# Finding the biaxial strain in the (110) plane that gives LaRhGe3 (I4mm) a target volume per atom

At which biaxial strain in the (110) plane does the volume per atom of LaRhGe3 (I4mm) come to 20.928 Å³, within 0.060 Å³? We answer this with calculations using MACE-MPA-0 in MACE. We restrict the calculations to the settings -3, -1.5, 0, +1.5 and +3 %, since the setup admits no others.

We begin with a run at 0 %. It gives 20.263 Å³. So far the value is too low. We know that stretching a crystal usually gives it more volume. The next run therefore uses +3 % and returns 20.921 Å³. This is close enough to the target of 20.928 Å³, and the protocol ends after two runs.